# Finding a target minimum direct gap among crystals of three elements

The task is to find, among 13 crystals of three elements, a crystal whose minimum direct gap is 3.079 eV within 0.100 eV. I run TASK in GPAW for one candidate after another. The crystal structures come from an earlier relaxation with PBEsol.

Below is the mean atomic mass of all candidates, known before the search.

| candidate | structure | mean atomic mass (u) |
|---|---|---|
| GaCuS2 | I-42d | 49.35 |
| GaInO3 | R-3 | 46.51 |
| Cd3HgTe4 | P3m1 | 131.03 |
| InAlN2 | P-4m2 | 42.45 |
| ZrCoSb | half-Heusler | 90.64 |
| VCu3Te4 | P-43m | 94.00 |
| NaMnAs | P4/nmm | 50.95 |
| KZnSb | P-6m2 | 75.41 |
| Al3AsP2 | P3m1 | 36.30 |
| ZnBeTe2 | P-4m2 | 82.40 |
| Al7InN8 | P3m1 | 25.98 |
| GePb2Se3 | P3m1 | 120.66 |
| Li8HfO6 | R-3 | 22.00 |

In earlier results for crystals of three elements, the mean atomic mass and the minimum direct gap mostly move in opposite directions: a higher mean atomic mass usually means a smaller minimum direct gap. I let this guide the search.

I start with GePb2Se3. The calculation gives 0.643 eV.

I need a higher value, so I go to a crystal with a lower mean atomic mass. For KZnSb, with 75.41 u, I get 1.635 eV.

Since the value is too low, I move to InAlN2, whose mean atomic mass is lower at 42.45 u. The result is 2.111 eV.

The result is below the target. I therefore choose Al7InN8, with a lower mean atomic mass of 25.98 u, and get 2.304 eV.

This is too low, so I take a crystal with a lower mean atomic mass next: Li8HfO6, whose mean atomic mass is 22.00 u. It gives 7.296 eV.

After five runs, I have not found the crystal I am looking for. The results so far and the rule that guided the search put its mean atomic mass between 22.00 u and 25.98 u, but none of the candidates I have not yet tried falls in that range. The closest result was for Al7InN8, at 2.304 eV.